Goal: among 10 crystals that contain phosphorus, find one whose maximum zone-centre phonon frequency without LO shift is 442.1 cm⁻¹ within 20.0 cm⁻¹. Method: PBE+D3(BJ) calculations in CP2K, one candidate after another.

Each candidate's volume per atom is known from earlier calculations. The values are:

```json
[
  {"candidate": "AlInAsP", "structure": "R3m", "volume per atom (Å³)": 24.230},
  {"candidate": "ZnHgPI", "structure": "P3m1", "volume per atom (Å³)": 27.684},
  {"candidate": "In2PN", "structure": "P-4m2", "volume per atom (Å³)": 20.501},
  {"candidate": "InP", "structure": "zinc blende", "volume per atom (Å³)": 25.782},
  {"candidate": "Al4AsP3", "structure": "P-43m", "volume per atom (Å³)": 20.886},
  {"candidate": "InBSbP", "structure": "R3m", "volume per atom (Å³)": 21.879},
  {"candidate": "BP", "structure": "zinc blende", "volume per atom (Å³)": 11.416},
  {"candidate": "Sn2P", "structure": "I4_1/amd", "volume per atom (Å³)": 23.490},
  {"candidate": "In2AsP", "structure": "R3m", "volume per atom (Å³)": 27.297},
  {"candidate": "Cd2PCl", "structure": "R3m", "volume per atom (Å³)": 27.873}
]
```

Earlier results for crystals that contain phosphorus show that those with a larger volume per atom mostly have a lower maximum zone-centre phonon frequency without LO shift. This rule guides the choice of the next candidate.

First, In2AsP is calculated. The result is a maximum zone-centre phonon frequency without LO shift of 303.1 cm⁻¹. To raise the result, we choose a smaller volume per atom. The candidate Sn2P (23.490 Å³) gives 246.0 cm⁻¹. Here the rule of thumb fails. The result for Sn2P moved away from the target, so the volume per atom is not the whole story. We keep searching. To raise the result, we choose a smaller volume per atom. The candidate In2PN (20.501 Å³) gives 431.4 cm⁻¹. This result is within the tolerance, so this is the crystal being sought.